Choosing the biaxial strain in the (0001) plane for a wanted volume per atom of CaAlCuSb2 (P3m1)

Question: at which biaxial strain in the (0001) plane does the volume per atom of CaAlCuSb2 (P3m1) reach 25.28 Å³, within 0.03 Å³? Calculations with PBEsol in GPAW 26.7.0 answer it. We can run at -0.75, 0, +0.75 and +1.5 % only.

Starting at -0.75 % gives 25.05 Å³.

The current result is too low. This points to 0 %, because stretching a crystal usually gives it more volume, and the run at 0 % gives 25.27 Å³. That is close enough to the target of 25.28 Å³, and the search stops after two runs.